### Screening films that contain magnesium by ionisation energy

The question was which of 10 films that contain magnesium reaches an ionisation energy of 7.9 eV within 0.1 eV, and we answered it by calculating one candidate at a time with PBE in VASP. Earlier calculations give the mean nearest-neighbour distance of each candidate, listed below.

```
candidate,crystal structure,film,mean nearest-neighbour distance (Å)
MgGaInO4(11-20),R3m,6.8 Å,1.9677
Mg3ZnO4(100),I4/mmm,4.3 Å,2.1213
MgCd2O3(10-10),P-3m1,5.6 Å,2.0766
Mg4CdSe5(11-20),R3m,6.4 Å,2.5491
MgZnSeS(11-20),P3m1,4.1 Å,2.3341
MgCd2Se3(10-10),P6_3mc,3.8 Å,2.5670
Mg2Ge(111),antifluorite,11.1 Å,2.7363
MgTa2O6(100),P4_2/mnm,7.2 Å,1.9285
MgZn3Te2S2(11-20),P3m1,8.3 Å,2.4404
MgTaNbO6(100),P4_2nm,4.8 Å,1.8832
```

The choice is guided by earlier results for films that contain magnesium, in which a larger mean nearest-neighbour distance mostly came with a lower ionisation energy.

A first calculation for Mg3ZnO4(100) yields an ionisation energy of 4.9 eV.

The value is below the target, and the next candidate therefore has a smaller mean nearest-neighbour distance. For MgTaNbO6(100), with 1.8832 Å, the result is 8.0 eV.

This is within the tolerance, so the crystal sought has been found after two runs.